The task is to identify, from 10 crystals of four elements, a crystal whose volume per atom equals 11.768 Å³ within 0.600 Å³. I proceed candidate by candidate, calculating the volume per atom with PET-MAD-S 1.6 in UPET.

For each candidate the mean atomic mass is already known. It is listed in the following table.

```
candidate  structure  mean atomic mass (u)
BaSrZr2O6       Amm2                  50.3
CrMo3CN3          Pm                  49.2
SrIn2SbP      P6_3mc                  94.0
CdGeAsP          R3m                  72.7
CsPH2O4       P2_1/m                  28.7
Zr3HfTiN5         Cm                  57.0
Y3Sc2AlN6         Cm                  39.0
CdMoSnO6        P312                  47.0
AlBPN            R3m                  20.7
Nb2VCN2           C2                  46.1
```

My choice is guided by earlier results for crystals of four elements, in which those with a higher mean atomic mass mostly also show a larger volume per atom.

I began with CrMo3CN3, for which the volume per atom comes out as 9.663 Å³. The result is below the target. Moving to a higher mean atomic mass, I took Zr3HfTiN5, at 57.0 u, which gives 11.581 Å³. I stop here, since this crystal meets the target of 11.768 Å³.